The question here is at which biaxial strain in the (001) plane the volume per atom of CdCu2SnTe2S2 (Fmm2) reaches 25.259 Å³, within 0.020 Å³. We answer it with PBEsol calculations in the unnamed code. The choice is limited to 0, +1, +2 and +3 %. Runs at other settings are not possible.

The first run, at 0 %, gives 24.789 Å³. The result so far is too low, and stretching a crystal usually gives it more volume. On that basis the search continues with +1 %, which returns 24.963 Å³.

From the last two runs, a linear estimate gives about +2.7 %. At +3 %, the nearest available setting, the result is 25.271 Å³. The result lies within the tolerance, which completes the search after three runs.